# Tuning the volume per atom of Sr2MnO3 (Immm) by strain along [010] under uniaxial stress

The question is which strain along [010] under uniaxial stress brings the volume per atom of Sr2MnO3 (Immm) to 14.244 Å³, within 0.008 Å³. Each run uses PBEsol in VASP. Runs can be made at -1, -0.5, 0, +0.5 and +1 % and at no other settings.

A first calculation at +1 % yields 14.408 Å³. So far the result is too high, and stretching a crystal usually gives it more volume. The search therefore moves to +0.5 %: 14.366 Å³. A linear estimate from the last two runs puts the target near -0.95 %. The closest setting, -1 %, yields 14.248 Å³. This is within tolerance of the target, 14.244 Å³, and the search ends after three runs.